Solution: choosing among films that contain nitrogen by ionisation energy

We look among 11 films that contain nitrogen for one with an ionisation energy of 5.4 eV, within 0.1 eV. Each candidate is calculated separately with PBEsol in VASP 6.6.1.

Earlier calculations give the band gap of each candidate, as listed in the table below.

| candidate | crystal structure | film | band gap (eV) |
|---|---|---|---|
| GaBSbN(11-20) | P3m1 | 3.4 Å | 1.432 |
| AlGaAsN(11-20) | P3m1 | 10.6 Å | 0.298 |
| MgSiN2(110) | – | 10 Å, Mg at the surface | 2.632 |
| Al2GaP2N(11-20) | P3m1 | 7.3 Å | 1.372 |
| Si2N2O(110) | Cmc2_1 | 9.4 Å | 3.621 |
| Ba3GaN3(0001) | P6_3/m | 14.2 Å | 0.523 |
| NaTaN2(11-20) | R-3m | 6.2 Å | 1.486 |
| Mg3BN3(110) | P4/mmm | 10.9 Å | 0.393 |
| ScInN2(010) | Cm | 8.9 Å | 1.266 |
| AlN(11-20) | P6_3/mmc | 6.6 Å | 2.092 |
| Sc3In2N5(110) | C2/m | 9.1 Å | 0.735 |

Previous results for films that contain nitrogen indicate that the ionisation energy is mostly higher when the band gap is larger. That helps us choose among the candidates.

The first candidate is AlN(11-20), and its ionisation energy comes out as 5.0 eV. The result is below target, so MgSiN2(110), with a larger band gap of 2.632 eV, is next. It gives 5.4 eV. So this is the crystal we were looking for.